Runs with PBEsol in VASP 6.6.1 determine at which share of Co replaced by Au the lattice parameter a of FeCo7 (P4/mmm) comes to 3.535 Å, within 0.006 Å. Results can be obtained for 0, 3.57, 7.14 and 14.29 %, but not for intermediate or other settings.

The first run, at 3.57 %, gives 3.494 Å. This is too low, and one run does not show which way to go. A second run at 0 % gives 3.471 Å.

A straight line through the two latest results meets the target near 9.9 %, so 7.14 % is run next. It gives 3.537 Å. This is within tolerance of the target, 3.535 Å, and the search ends after three runs.